## Matching a target band gap within crystals of space group Cmmm

From 11 crystals of space group Cmmm, find one with a band gap of 4.102 eV, to within 0.090 eV. Candidates are calculated singly with HSE06@PBE in GPAW 26.7.0. The crystal structures were relaxed beforehand with another method, PBEsol. Known in advance is the mean atomic mass of every candidate:

```
candidate   mean atomic mass (u)
Si3CO8                     18.69
K3TaNb2O9                  41.87
InTl2Br3                  127.22
Mg3ZnSe2S2                 45.04
CaBrCl                     51.81
AlAuF4                     49.99
Na3TaNb2O9                 38.65
TaAsO4                     53.31
Li3TaNb2O9                 35.44
ZrSiGe2O8                  32.71
W2TeO9                     53.27
```

For crystals of space group Cmmm, earlier results suggest that a higher mean atomic mass mostly comes with a smaller band gap. The candidates are picked with this in mind.

The first candidate is W2TeO9, with a band gap of 2.277 eV. To bring the value up, Si3CO8 is taken next, since its mean atomic mass is lower (18.69 u). The result is 4.138 eV. Since this result meets the target within the tolerance, this crystal is the answer.